The aim was a density of 6.099 g/cm³ for Al2Ru (Fddd), to within 0.006 g/cm³, by adjusting the strain along [010] under uniaxial stress. The calculations used LAK in VASP 6.6.1. No settings other than -1.5, -0.75, 0, +0.75 and +1.5 % can be used for the runs.

At 0 %, the calculation gives 6.128 g/cm³. At this point the result is too high. It is known that stretching a crystal usually lowers its density, so the search moves to +0.75 %. This gives 6.097 g/cm³. The result is within the tolerance, which ends the search after two runs.